**Finding a wanted defect formation energy among molybdenum vacancies**

I have 12 molybdenum vacancies to choose from and want one with a defect formation energy of 5.873 eV, within 0.060 eV. The defect formation energy is calculated with PBE+D3(BJ) in GPAW, candidate by candidate. The table shows the outward shift of the neighbours of the candidates, taken from earlier calculations.

| candidate | crystal structure | defect | mean outward shift of neighbours (Å) |
|---|---|---|---|
| NbMo3S8 | P-6m2 | Mo vacancy (site 1 of 2), cell of 35 atoms | 0.059 |
| TaWMo2S8 | Pmm2 | Mo vacancy (site 2 of 2), cell of 23 atoms | 0.023 |
| NbMoS4 | P-3m1 | Mo vacancy, cell of 35 atoms | 0.014 |
| TaMoSeS3 | P3m1 | Mo vacancy, cell of 23 atoms | -0.007 |
| Mo4Te2Se3S3 | Pm | Mo vacancy (site 1 of 4), cell of 23 atoms | 0.041 |
| VMoSe2S2 | P-6m2 | Mo vacancy, cell of 23 atoms | 0.020 |
| WMo3Se2S6 | Cm | Mo vacancy (site 1 of 3), cell of 23 atoms | 0.002 |
| Mo2SeS3 | P3m1 | Mo vacancy (next to 3 S and 3 Se), cell of 23 atoms | -0.054 |
| MoS2 | P6_3/mmc | Mo vacancy, +2.4% biaxial strain in the (0001) plane, cell of 23 atoms | 0.020 |
| Ta2Mo2Se7S | P3m1 | Mo vacancy (site 1 of 2), cell of 35 atoms | 0.007 |
| WMoTeS3 | P3m1 | Mo vacancy, cell of 23 atoms | 0.025 |
| Mo2TeSe3 | P3m1 | Mo vacancy (next to 3 Se and 3 Te), cell of 23 atoms | -0.087 |

Earlier results on molybdenum vacancies link a larger outward shift of the neighbours to a higher defect formation energy in most cases, and I rely on that when picking candidates. For the Mo vacancy in VMoSe2S2, the first crystal I calculate, the result is 6.841 eV. That is too high, so I turn to a crystal with a smaller outward shift of the neighbours: the Mo vacancy in TaMoSeS3, whose outward shift of the neighbours is -0.007 Å. It gives 5.780 eV. A straight line through the last two results puts the target at an outward shift of the neighbours of about -0.005 Å. Of the crystals left, the Mo vacancy in WMo3Se2S6 comes nearest, with 0.002 Å, and it gives 5.865 eV. This is the crystal I was looking for, so the search ends here.